Of 10 crystals of three elements, one was sought with a shear modulus of 16 GPa, within 4 GPa. The shear modulus was calculated candidate by candidate, using SevenNet-l3i5+D3(BJ) in SevenNet 0.13.0.

Earlier calculations had given the mean nearest-neighbour distance for every candidate. These values are listed below.

| candidate | structure | mean nearest-neighbour distance (Å) |
|---|---|---|
| ZrGeO4 | I4_1/amd | 1.823 |
| Ge5SnN8 | R-3m | 1.955 |
| Sc5InN6 | P2/m | 2.242 |
| Ga2InSb3 | P6_3mc | 2.679 |
| ZrHfO4 | Pmmn | 2.078 |
| ZrHfO4 | P2_1/c | 2.092 |
| Cs3CdCl5 | I4/mcm | 2.927 |
| CaMg2N2 | P-3m1 | 2.207 |
| GaAlP2 | P3m1 | 2.355 |
| Bi4Se3S3 | P2/m | 2.815 |

Earlier results for crystals of three elements showed that those with a larger mean nearest-neighbour distance mostly had a lower shear modulus. This guided the choice of candidates.

The search began with Cs3CdCl5. Result: 7 GPa.

To bring the value up toward the target, a smaller mean nearest-neighbour distance was tried: Ga2InSb3, at 2.679 Å, which gave 14 GPa.

The value fell within the tolerance, so the search ended with this crystal.